For Ca3SnO (Pm-3m), a refractive index at 193 nm of 1.35 is wanted, within 0.01. The share of Sn replaced by Si that gives it is found from PBEsol calculations in VASP 6.6.1. Runs are possible only at 0, 25, 50, 75 and 100 %.

The search is started at 100 %. The result is 1.11. Too low a value was returned by the first run. That run had been made at an extreme setting. For this reason the remaining candidates all lie on one side, and 75 % is taken next. The result is 1.12. The target is approached but not reached. A run further on, at 25 %, gives 1.25. The step went the right way. It fell short, so 0 % is taken next. It gives 1.35. This is within the tolerance, and the search ends.